For AlGa2InSb4 (Cm), the share of Sb replaced by As is sought at which the longitudinal speed of sound equals 3.3 km/s within a tolerance of 0.1 km/s. The longitudinal speed of sound is calculated with SevenNet-l3i5 using SevenNet 0.13.0. Calculations are available only at 0, 25, 50 and 75 %.

The search begins at 25 %, where the result is 3.6 km/s.

This is above the target. As a single run does not show which direction to take, a second run is made at 75 %. It gives 4.2 km/s.

The previous step proved to be in the wrong direction. The next run is placed on the other side, at 0 %, and returns 3.3 km/s.

This lies within the tolerance, and no further runs are required.